At which strain along [0001] under uniaxial stress does the minimum direct gap of Zn3GaInO6 (R3m) come to 0.69 eV, within 0.01 eV? We answer this with LDA runs in CP2K 2026.2. We take structures that were relaxed beforehand with PBE, not with the method of these calculations. The setup allows runs at 0, +1, +2 and +3 % and at no other settings.

The run at 0 % gives 0.81 eV. At the extreme setting tried first, the value is too high, so only one direction is open. The next run takes +1 % and returns 0.78 eV. We continue in the same direction, to +2 %, since the last step falls short. Result: 0.74 eV. We fit a straight line to the last two runs, which hits the target near +3.2 %. The run at +3 %, closest to that, gives 0.69 eV. This is within the tolerance, so the search stops here.